A wanted volume per atom for SiC (zinc blende): finding the right strain along [110] under uniaxial stress

At which strain along [110] under uniaxial stress does the volume per atom of SiC (zinc blende) come to 10.409 Å³, within 0.010 Å³? This is found out here by a series of calculations with PBEsol, carried out in GPAW. For this question, the settings at which runs can be carried out are 0, +1.2, +2.4 and +3.6 %, and no others.

The first run is made at +1.2 %, and a value of 10.495 Å³ is obtained.

The result obtained so far is too high. This can be corrected by using the fact that stretching a crystal usually gives it more volume. On that basis 0 % is chosen, giving 10.410 Å³.

The result is close enough to the target, 10.409 Å³, and no further runs are needed. In total, two runs were made.